# Finding a target maximum gap near the Fermi level among point defects in crystals that contain scandium

I looked among 14 point defects in crystals that contain scandium for a maximum gap near the Fermi level of 3.124 eV, within 0.100 eV. The maximum gap near the Fermi level was calculated for one candidate after another, with PBEsol in Quantum ESPRESSO.

For each candidate, the distance to the site's neighbours is already known from earlier calculations. I collect these values in the following table.

| candidate | crystal structure | defect | mean distance to neighbours (Å) |
|---|---|---|---|
| ScAsO4 | I4_1/amd | 16.7% Si | 1.6375 |
| ScAl2GaO6 | R3 | In-doped, cell of 40 atoms | 2.1500 |
| ScInO3 | P6_3/mmc | Cd-doped, cell of 30 atoms | 2.3031 |
| Sc2AlInO6 | R3 | Hf-doped, cell of 40 atoms | 2.0817 |
| ScAlIn2O6 | R3 | 12.5% Ge | 2.1734 |
| YSc3InN5 | I4mm | Mg-doped, cell of 50 atoms | 2.2927 |
| ScAl2InO6 | R3 | 12.5% Si | 1.8168 |
| Sc3In2N5 | C2/m | Zr-doped, cell of 30 atoms | 2.2353 |
| Sc2AlGaO6 | R3 | Zr-doped, cell of 40 atoms | 2.1242 |
| Sc3InN4 | P2/c | 16.7% Ca | 2.3409 |
| ScTlS2 | P6_3/mmc | As-doped, cell of 32 atoms | 2.7191 |
| YSc2InN4 | R3m | 12.5% Mg, −2.4% biaxial strain in the (0001) plane | 2.2661 |
| NaScO2 | I4_1/amd | Zr-doped, cell of 32 atoms | 2.1536 |
| Sc4InN5 | R-3m | 6.67% O | 2.2790 |

For point defects in crystals that contain scandium, earlier results indicate that a larger distance to the site's neighbours mostly goes with a smaller value of maximum gap near the Fermi level, and I chose the candidates with this in mind.

For the first candidate, YSc2InN4 with 12.5% Mg, the maximum gap near the Fermi level is 0.630 eV. The result lies below the target, so the next candidate was ScAl2InO6 with 12.5% Si, with a smaller distance to the site's neighbours of 1.8168 Å. Its result is 3.040 eV. This crystal meets the target of 3.124 eV, and I ended the search here.